### Selecting among crystals that contain titanium by longitudinal speed of sound

Which of 10 crystals that contain titanium has a longitudinal speed of sound of 5.15 km/s, within 0.10 km/s? The longitudinal speed of sound is calculated with PW91 in SIESTA, one candidate at a time. The following values of mean nearest-neighbour distance come from earlier calculations on the candidates.

```
candidate           mean nearest-neighbour distance (Å)
BaCaTi2O6 (P4mm)                                 2.0450
SrTi2PbO6 (Fm-3m)                                2.1383
Li4ZrTi3 (I4mm)                                  2.8679
Li4Zr3Ti (I4mm)                                  2.9872
TiWCN (R3m)                                      2.1402
Li2TiWO6 (R3)                                    1.9083
TiN (rock salt)                                  2.1286
Li2ZrTi (Imma)                                   2.9258
Ti2Pt2SiGe (P-4m2)                               2.5690
TiZn (R-3m)                                      2.7685
```

Among crystals that contain titanium, a larger mean nearest-neighbour distance has mostly gone with a lower longitudinal speed of sound in earlier results. The search uses this to pick the next candidate. A first calculation for SrTi2PbO6 yields 7.07 km/s. Too high, so the search moves to a larger mean nearest-neighbour distance. Ti2Pt2SiGe, with 2.5690 Å, gives 5.22 km/s. Ti2Pt2SiGe yields 5.22 km/s and ends the search after two runs.